At which biaxial strain in the (001) plane does the volume per atom of Ga2PN (P4/mmm) come to 13.8 Å³, to within 0.1 Å³? This question is addressed through rev-vdW-DF2 calculations carried out in VASP. Only the settings -2.4, -1.2, 0, +1.2 and +2.4 % are open to calculation in the present work.

The initial run was made at -2.4 % and produced 13.1 Å³. Because stretching a crystal usually gives it more volume, a value that is too low indicates which side of the range to pursue. The run at 0 % was chosen on that basis and yields 13.6 Å³.

On a straight-line estimate through the last two results, the target lies at about +1.0 %. The next run was therefore made at +1.2 %, the nearest possible setting, and gave 13.8 Å³. This lies within the tolerance of the target, and the search is concluded after three runs.

The runs described above are listed below in the order in which they were carried out.

| strain (%) | volume per atom (Å³) |
|---|---|
| -2.4 | 13.1 |
| 0 | 13.6 |
| 1.2 | 13.8 |